The question is which of 17 crystals that contain phosphorus reaches a longitudinal speed of sound of 7.1 km/s, with a tolerance of 0.2 km/s. Candidates are calculated individually with PBEsol in the unnamed plane-wave code.

The following values of the volume per atom come from earlier calculations on the candidates.

| candidate | structure | volume per atom (Å³) |
|---|---|---|
| B3SbAsP | P3m1 | 14.3 |
| Al2GaAsP2 | Cm | 21.1 |
| Ga3AsP2 | Imm2 | 20.9 |
| AlGaSbP | Pmm2 | 24.3 |
| Al2Ga3SbP4 | R3m | 21.8 |
| TaSiP | P4/nmm | 14.8 |
| AlGaPN | R3m | 15.2 |
| AlB4As2P3 | R3m | 13.9 |
| AlGa5As3PN2 | Pm | 18.0 |
| ZnSnAsP | Cc | 23.6 |
| CdSnAsP | I2_12_12_1 | 26.4 |
| Al4Ga2Sb3P3 | Pm | 24.4 |
| Ga3In2As2P3 | R3m | 23.2 |
| In6As5P | P3m1 | 27.7 |
| Ga2In5P7 | R3m | 23.9 |
| GaIn5SbP5 | P3m1 | 25.9 |
| AlB3As2P2 | Fmm2 | 14.6 |

The candidates are crystals that contain phosphorus. For such crystals that contain phosphorus, earlier results link a larger volume per atom with a lower longitudinal speed of sound in most cases. The choice relies on this link.

1. AlB3As2P2 is calculated first and gives 8.1 km/s.
2. The value exceeds the target, so the search moves to a larger volume per atom. AlGa5As3PN2, at 18.0 Å³, gives 5.5 km/s.
3. On a linear estimate, the target corresponds to a volume per atom of about 15.9 Å³. Among the candidates not yet tried, AlGaPN is closest with 15.2 Å³. Its result is 7.1 km/s.

With this result the target of 7.1 km/s is met, and the search stops after three runs.